The mean nearest-neighbour distance of crystals of three elements and the search for a target value

The aim is to find which of 12 crystals of three elements has a mean nearest-neighbour distance of 1.9221 Å, within 0.0300 Å. The mean nearest-neighbour distance is calculated for one candidate at a time, with SevenNet-0 in SevenNet 0.13.0. The table below gives the known mean atomic mass for every candidate.

```
candidate	mean atomic mass (u)
TaInO4 (P-4m2)	60.0
Ta2NbN3 (P-6)	82.8
HfSn3O8 (P2)	55.2
MnFe4Ni11 (Cm)	57.7
CsLaCl4 (R-3m)	68.9
Au2O3F (R-3m)	76.8
In3SbP2 (P3m1)	88.0
MgCdSe2 (P3m1)	73.7
Ni2CuPt12 (I4/m)	168.1
V2AsC (P6_3/mmc)	47.2
GaCuSe2 (I-42d)	72.8
Ti2N2O (Cmc2_1)	27.9
```

The choice of candidates rests on earlier results for crystals of three elements. In these, the mean nearest-neighbour distance is mostly larger where the mean atomic mass is higher. The search starts with MnFe4Ni11, which gives 2.4686 Å. Since the result is too high, Ti2N2O is chosen next for its lower mean atomic mass of 27.9 u. It yields 1.8667 Å. A straight line through the last two results puts the target at a mean atomic mass of about 30.6 u. Of the crystals left, V2AsC comes nearest (47.2 u) and gives 2.1944 Å. The search closes here without a result. The rule that guided it, applied to the values obtained, calls for a mean atomic mass from 27.9 u to 47.2 u. No untried candidate lies in that range. Of the crystals computed, Ti2N2O came closest, with 1.8667 Å.